The task was to determine at which share of O replaced by S NbBO4 (I4_1/amd) has a lattice parameter c of 6.9312 Å to within 0.0700 Å. I answered it with PBEsol runs in VASP. My runs are restricted to a fixed set of settings, namely 0, 12.5, 87.5 and 100 %.

I began with a run at 12.5 %, which gave 5.6016 Å. With the value too low and only one run done, I chose 0 % as a probe. It gave 5.4768 Å. That moved away from the target. I turned to the other side and tried 87.5 %, which gave 6.6515 Å. The last step went the right way but not far enough, so I ran 100 % next. It gave 6.8848 Å. The result lies within the tolerance of the target, so no further runs are needed.

For reference, I collect every run from this section below, in the order they were carried out.

```
share replaced (%)   c (Å)
12.5                5.6016
0                   5.4768
87.5                6.6515
100                 6.8848
```